The aim is to set the biaxial strain in the (0001) plane so that Si3Ge4Sn (R3m) reaches a volume per atom of 22.886 Å³, to within 0.040 Å³. Calculations with LDA in SIESTA 5.4.2 are used for this. Calculations can be run at -2.25, -1.5, -0.75 and 0 %, and at no other setting.

At −0.75 %, the starting point, the value is 22.628 Å³. So far the value is too low. Since stretching a crystal usually gives it more volume, the search moves to 0 %. The result is 22.890 Å³. That lies within the tolerance. The search is complete after two runs.